Adjusting the biaxial strain in the (010) plane to reach a target mean nearest-neighbour distance in Al3InAs4 (Amm2)

For Al3InAs4 (Amm2), the aim was to find the biaxial strain in the (010) plane at which the mean nearest-neighbour distance reaches 2.472 Å, to within 0.001 Å. The calculations were made with PBEsol in VASP. The calculations can only be carried out at -1.5, -1, -0.5 and 0 %, so the answer is limited to these settings.

The calculation at 0 %, the first of the series, gave 2.477 Å. With the result too high, I relied on the fact that stretching a crystal usually moves its atoms apart. That points towards -0.5 %, which gave 2.472 Å. With this result the target is met within the tolerance, after two runs.